To find which of 11 films with (010) faces has an electron affinity of 4.038 eV within 0.080 eV, we run PBEsol calculations in GPAW 26.7.0, one candidate at a time. The crystal structures had been relaxed beforehand with PBE.

For reference, the following table lists the band gap of each candidate, taken from earlier calculations.

```
candidate       crystal structure                    film  band gap (eV)
YScInN3(010)                    –   7 Å, Y at the surface           1.15
AlGa2InP4(010)                 Cm                   4.0 Å           1.99
HfSnO4(010)                P2_1/m                   7.0 Å           2.77
Al2AsP(010)                    Cm                  11.9 Å           1.06
Al2GaAsP2(010)               Imm2                   5.9 Å           0.29
Ge2Sb2Te5(010)                 Cm                  12.2 Å           0.52
Ga2InAs3(010)                Imm2                   6.2 Å           0.20
Zr2SnO6(010)                    –  8 Å, Sn at the surface           1.59
Si2GeN4(010)               P2_1/m                   7.5 Å           0.94
PbF2(010)                    Pnma                   7.8 Å           4.33
Ga3Sb2P(010)                 Imm2                  19.0 Å           0.21
```

The choice is guided by earlier results for films with (010) faces: those whose band gap is larger mostly have an electron affinity that is smaller.

The search opens with Ga2InAs3(010), and its electron affinity is 4.748 eV. The last result is too high, which points to a crystal with a larger band gap. For YScInN3(010), with 1.15 eV, we get 2.834 eV. From a linear estimate based on the last two results, the target lies at a band gap of about 0.55 eV. Among those left, Ge2Sb2Te5(010) is nearest (0.52 eV) and gives 3.987 eV. That settles it: this is the crystal the search set out to find.